At which biaxial strain in the (100) plane does the minimum direct gap of GaCuAsCl (I2_12_12_1) reach 0.687 eV, within 0.008 eV? We answer this with r2SCAN calculations in GPAW. We relax the crystal structures with PBE before these calculations. We pick the answer from -2.4, -1.6, -0.8 and 0 %, because those are the only settings we can run.

We start at 0 % and get 0.636 eV. We begin at the edge of the range and get a value that is too low. This leaves one direction open, so we continue with −0.8 % and obtain 0.672 eV. The direction is right but the step falls short. A run at −1.6 % gives 0.712 eV. The search ends without a match. The neighbouring settings −1.6 % and −0.8 % bracket 0.687 eV, yet both results miss the tolerance. −0.8 % comes closest at 0.672 eV, and linear interpolation between the two puts the target at about −1.10 %.